**Biaxial strain in the (001) plane required for a target volume per atom in TaC (rock salt)**

Search over biaxial strain in the (001) plane for TaC (rock salt). Goal: volume per atom 11.23 Å³ ± 0.03 Å³. Each run uses PBE in GPAW 26.7.0. The available settings are limited to -1.6, -0.8, 0, +0.8 and +1.6 %.

Starting at +0.8 %, the calculation gives 11.37 Å³. The result so far is too high, and stretching a crystal usually gives it more volume. This points to -0.8 %, which gives 11.08 Å³. A straight line through the last two runs reaches the target at about +0.03 %. The nearest available setting, 0 %, gives 11.22 Å³. This is within tolerance. The search ends.